The task is to find, among 9 crystals that contain sulfur, one with an electronic permittivity of 4.0 ± 0.1. The candidates are calculated one after another with PBE in VASP.

Values of band gap, known from earlier calculations, are as follows for each candidate.

```
candidate	band gap (eV)
MgCd2S3 (P3m1)	1.52
LaBiS3 (P3m1)	1.64
MgS (P6_3mc)	3.36
La2Se2S (P-6m2)	1.29
Mg5Te2SeS2 (I-4m2)	1.86
LiInS2 (I-42d)	2.17
Cs2S (antifluorite)	1.95
Zn2SeS (P-4m2)	1.48
Ba4Se3S (Pm-3m)	2.06
```

For crystals that contain sulfur, earlier results suggest that a larger band gap usually comes with a lower electronic permittivity, so the choice follows that trend.

1. For LiInS2, chosen first, the result is 5.0.
2. The result is above the target. The next candidate should have a larger band gap, and MgS (band gap 3.36 eV) gives 4.0.

Its result lies within the tolerance, so this is the crystal that was looked for.